The band gap of 9 crystals that contain lead is calculated one by one with GLLB-SC (GPAW 26.7.0) until one reaches 1.8 eV within 0.1 eV. Crystal structures were relaxed with PBEsol before these calculations. Mean atomic mass of each candidate, already known:

```
candidate           structure  mean atomic mass (u)
MgPbSe2                  P3m1                    97
HfPbO3       cubic perovskite                    87
SnPbO3                   Imma                    75
CaTi2PbO6                Pmm2                    44
Mg3PbTe2Se2                Cm                    87
PbTiO3       cubic perovskite                    61
ZnPb4SeS4                  Cm                   110
Cd5PbTeSe5                 Cm                   108
Pb3SeS2                I4/mmm                   127
```

Earlier results for crystals that contain lead show that a higher mean atomic mass mostly goes with a smaller band gap. This guides the choice of candidates here. The first candidate, MgPbSe2, gives 2.1 eV. Too high, so the search moves to a higher mean atomic mass. Cd5PbTeSe5, with 108 u, gives 2.0 eV. Above target, so higher mean atomic mass next: ZnPb4SeS4, mean atomic mass 110 u, gives 1.8 eV. Accepted as the crystal looked for. Total: three runs.